Which share of N replaced by C gives YSc4N5 (C2/m) the wanted lattice parameter c

To find the share of N replaced by C at which the lattice parameter c of YSc4N5 (C2/m) is 8.007 Å, within 0.002 Å, I ran a series of calculations with MACE-MPA-0 in MACE 0.3.16. Runs are possible only at 0, 4, 6.67 and 10 %, so that is the set of settings to choose from.

My starting point was 6.67 %, and the result there was 8.017 Å. Since the result was too high and one point alone gives no direction, I added a run at 0 %, which came out at 7.989 Å. The last two runs, joined by a straight line, point to about 4.3 %. I ran the nearest setting available, 4 %, which came out at 8.006 Å. Since this lies within the tolerance, the search was complete after three runs.

The runs I mentioned are gathered in the following table, in the same order as I ran them.

```
share replaced (%)  c (Å)
6.67                8.017
0                   7.989
4                   8.006
```